# Going through films with (11-20) faces to hit a chosen ionisation energy

Out of 15 films with (11-20) faces, which one has an ionisation energy of 6.598 eV, within 0.080 eV? We calculate ionisation energy one candidate at a time with LDA in VASP.

The table below collects the band gap of the candidates, as found in earlier calculations.

```
candidate          crystal structure   film  band gap (eV)
CdPbTe2(11-20)                  R-3m  4.4 Å          0.921
RbLaF4(11-20)                   R-3m  6.2 Å          5.727
AlIn4As2P3(11-20)                R3m  4.1 Å          1.648
HgCdTe2(11-20)                  P3m1  9.1 Å          1.148
ScAlCu2O4(11-20)               P-3m1  7.5 Å          1.744
GaInN2(11-20)                   P3m1  6.6 Å          0.919
InN(11-20)                  wurtzite  7.0 Å          0.494
MgSiO3(11-20)                    R-3  7.1 Å          3.564
LiTaO3(11-20)                    R3c  5.1 Å          3.855
MgCdTe2(11-20)                  P3m1  4.5 Å          2.554
Zn5TeSe4(11-20)                  R3m  6.0 Å          1.690
ScAlO3(11-20)                    R3c  5.0 Å          4.001
Ga2SbP(11-20)                    R3m  4.0 Å          1.407
Al3GaAsP3(11-20)                 R3m  3.9 Å          1.960
ScZnAlO4(11-20)                  R3m  4.8 Å          2.915
```

So to pick the next candidate, we lean on what earlier results show for films with (11-20) faces: those with a larger band gap mostly have a higher ionisation energy.

First up is MgCdTe2(11-20): 5.971 eV. Too low. Next is LiTaO3(11-20), whose band gap is larger at 3.855 eV, and it gives 6.604 eV. That's within the tolerance of the target, so we have found our crystal.